Finding a crystal with a chosen shear modulus among crystals of space group Cmmm that contain oxygen

Out of 17 crystals of space group Cmmm that contain oxygen, the goal is one with a shear modulus of 110.3 GPa, within 3.0 GPa. Candidates are calculated one after another with SevenNet-l3i5 in SevenNet. For each candidate, the mean nearest-neighbour distance is known from earlier work. The table lists them.

```
candidate   mean nearest-neighbour distance (Å)
TaAlO4                                    1.954
Ba2SrSn3O9                                2.246
ScTaO4                                    2.014
IrWO4                                     2.031
ZrNb3O8                                   2.185
ZrGeO4                                    1.962
HfTeO4                                    2.118
TiTeO4                                    2.021
NbRuO4                                    2.026
TaIrO4                                    2.013
HfTa3O8                                   2.170
ZrSiO4                                    1.869
Mg3ZnO4                                   2.126
ScNbO4                                    2.025
TiSiO4                                    1.836
HfSiO4                                    1.861
YNbO4                                     2.051
```

What helps in picking candidates is that, for crystals of space group Cmmm that contain oxygen, earlier results mostly pair a larger mean nearest-neighbour distance with a lower shear modulus.

1. For ScNbO4, the first one tried, the shear modulus is 81.1 GPa.
2. To bring the value up, the next candidate needs a smaller mean nearest-neighbour distance. That is HfSiO4, with 1.861 Å, which gives 127.9 GPa.
3. A straight line through the last two results puts the target at a mean nearest-neighbour distance of about 1.923 Å. Of the remaining candidates, TaAlO4 comes nearest (1.954 Å), and it gives 110.8 GPa.

So this crystal is the one, found after three runs.